# Which of the crystals that contain lithium has the wanted band gap

The task is to find, among 11 crystals that contain lithium, one with a band gap of 7.156 eV, within 0.090 eV. Candidates are calculated one by one with MS2 in VASP 6.6.1. The volume per atom of every candidate has been calculated before. These values appear in the table.

| candidate | volume per atom (Å³) |
|---|---|
| Li2ZrN2 (P-3m1) | 10.02 |
| Li2TaSbO6 (P4/m) | 11.19 |
| LiIn2Ru (Heusler) | 16.60 |
| Li2MgPb (Heusler) | 19.35 |
| Li3As (P6_3/mmc) | 15.63 |
| LiY2Ru (Heusler) | 20.79 |
| KLiNb2O6 (R32) | 11.96 |
| LiGa2Ru (Heusler) | 13.29 |
| LiAlO2 (R-3m) | 7.92 |
| Li3P (P6_3/mmc) | 14.12 |
| LiNdMgHg (F-43m) | 24.14 |

For crystals that contain lithium, volume per atom and band gap mostly move in opposite directions in earlier results. A larger volume per atom thus points to a smaller band gap. This rule is limited to crystals that contain lithium.

1. The search begins with LiIn2Ru. The result is 0.000 eV.
2. Too low. Next comes LiAlO2, whose volume per atom is smaller at 7.92 Å³. Its result is 7.116 eV.

This crystal meets the target. No further candidates are needed.